For Sr2NCl (R-3m), we look for the biaxial strain in the (0001) plane at which the volume per atom comes to 22.09 Å³, within 0.06 Å³. Each run is a calculation with PBEsol in SIESTA. Calculations are available only at the following settings: -2, -1, 0, +1 and +2 %.

The search begins at +1 %, where the result is 22.74 Å³. The value so far is too high. Since stretching a crystal usually gives it more volume, the next setting should lie on the side this indicates, so we try 0 %. It gives 22.43 Å³. Taking the last two runs and joining them with a straight line, we expect the target at roughly -1.1 %. The closest available setting, -1 %, gives 22.12 Å³. This lies close enough to the target, and we stop here.